One candidate at a time, the density of 13 crystals of space group P6/mmm is calculated with BLYP in the unnamed plane-wave code until one comes to 11.16 g/cm³, within 0.60 g/cm³. The mean atomic mass of each candidate is already known and is listed below.

| candidate | mean atomic mass (u) |
|---|---|
| Pd | 106.4 |
| W | 183.8 |
| Hf | 178.5 |
| Cs | 132.9 |
| K | 39.1 |
| Mg | 24.3 |
| Cu | 63.5 |
| Zr | 91.2 |
| Rh | 102.9 |
| Y | 88.9 |
| Pb | 207.2 |
| Re | 186.2 |
| Ni | 58.7 |

Earlier results for crystals of space group P6/mmm show that those with a higher mean atomic mass mostly have a higher density. This guides the choice.

For Re, the first candidate, the density comes out as 19.56 g/cm³. Since the value is above the target, a candidate with a lower mean atomic mass follows: Rh, at 102.9 u. Result: 11.18 g/cm³. The target value 11.16 g/cm³ is met by this crystal, and the search stops.